Our task is to find, among 14 crystals that contain aluminium, a crystal whose formation energy is -2.48 eV/atom, within 0.10 eV/atom. Each candidate is calculated in turn with PBE, using the unnamed code.

The following table gives the mean atomic mass of all candidates, known before the search begins.

| candidate | structure | mean atomic mass (u) |
|---|---|---|
| Al2GaBiSb4 | P-4m2 | 102.46 |
| ScAlGa6O12 | P1 | 34.11 |
| Mg3AlGaO6 | R3m | 24.15 |
| ScNb2AlPb4O12 | Amm2 | 63.93 |
| GaAlP2 | Ima2 | 39.66 |
| Zn2Al3GaO8 | Cm | 29.24 |
| AlGaO3 | Cm | 28.94 |
| TiAlCu2 | P4mm | 50.49 |
| AlGaIn2Se3S3 | P1 | 65.94 |
| Al3Ag2 | P-3m1 | 59.34 |
| Y2TiAlO6 | P4/mmm | 34.87 |
| AlGaAg2Se4 | Ama2 | 78.54 |
| GaAlAs2 | P-4m2 | 61.64 |
| AlGaSbAs | P3m1 | 73.35 |

We let earlier results for crystals that contain aluminium guide the choice. In those, a higher mean atomic mass mostly came with a higher formation energy.

1. The search opens with Al3Ag2. Its formation energy is 0.03 eV/atom.
2. Too high, then, and so the next candidate should have a lower mean atomic mass. We take Mg3AlGaO6 (24.15 u) and find -2.44 eV/atom.

The search is finished, since this crystal comes close enough to -2.48 eV/atom. It took two runs.